**TaSiGe (P3_212): locating the biaxial strain in the (11-20) plane that yields a chosen volume per atom**

This entry records a search for the biaxial strain in the (11-20) plane at which TaSiGe (P3_212) has a volume per atom of 14.822 Å³, to within 0.030 Å³. All runs use PBEsol in VASP 6.6.1. The accessible settings are limited to -1, 0, +1 and +2 %, and the answer is therefore confined to these values.

The series began at 0 %, with a result of 15.061 Å³. The present result is too high, and because stretching a crystal usually gives it more volume, the appropriate side of the range is clear. The next run, at -1 %, returned 14.834 Å³. The target is thus met within the tolerance, and the search concludes.